# Search among crystals that contain palladium for a given Fermi velocity

A crystal with a Fermi velocity of 5.301 ×10⁵ m/s (tolerance 0.200 ×10⁵ m/s) is sought among 10 crystals that contain palladium. Each candidate is calculated in turn, using revTPSS in VASP. Prior to these calculations, all structures had been relaxed with PBEsol.

Known mean atomic masses of the candidates:

```
candidate	mean atomic mass (u)
PdPtBiSb (P3m1)	158.1
Cd3Pd (Cu3Au type)	110.9
PdPtPbSb (P3m1)	157.6
CoNiPd2 (P3m1)	82.6
VPd3 (I4/mmm)	92.6
FeCoNiPd (Pmmm)	70.0
Fe2CoPd (P4/mmm)	69.3
FeNiPd2 (P2/m)	81.8
NbPd3 (I4/mmm)	103.0
TaPd3 (I4/mmm)	125.1
```

In earlier results for crystals that contain palladium, the Fermi velocity is mostly higher where the mean atomic mass is higher. This was taken as a guide for the search among crystals that contain palladium.

First run, NbPd3: Fermi velocity 4.649 ×10⁵ m/s. This is too low, so a crystal with a higher mean atomic mass is taken next: TaPd3, with 125.1 u. It gives 5.402 ×10⁵ m/s. The crystal sought is therefore this one. No further candidates were examined.